Among 11 crystals of space group I-4m2, one is to be found whose maximum zone-centre phonon frequency without LO shift equals 310.59 cm⁻¹ within a tolerance of 20.00 cm⁻¹. The candidates are calculated one after another, with PBEsol in VASP. Earlier calculations provide the bulk modulus for every candidate, as given in the following table.

| candidate | bulk modulus (GPa) |
|---|---|
| AlB2As3 | 108.9 |
| Al3SbAs2 | 65.0 |
| Al2GaSb2As | 58.4 |
| KLiCdTe2 | 21.3 |
| Al2GaAs2N | 94.5 |
| Hg3Se2S | 54.1 |
| MgGaIn2 | 48.0 |
| In2BAsP2 | 79.8 |
| BaMgAl3 | 48.7 |
| AlIn2SbP2 | 62.4 |
| Ga2InN3 | 167.1 |

For crystals of space group I-4m2, earlier results indicate that the maximum zone-centre phonon frequency without LO shift is mostly higher where the bulk modulus is higher. This trend is used in choosing the next candidate.

1. For Al2GaSb2As, taken first, the maximum zone-centre phonon frequency without LO shift comes out as 343.79 cm⁻¹.
2. As the result is too high, BaMgAl3 is taken next, its bulk modulus of 48.7 GPa being lower. The calculation gives 323.06 cm⁻¹.

This meets the target: BaMgAl3 gives 323.06 cm⁻¹.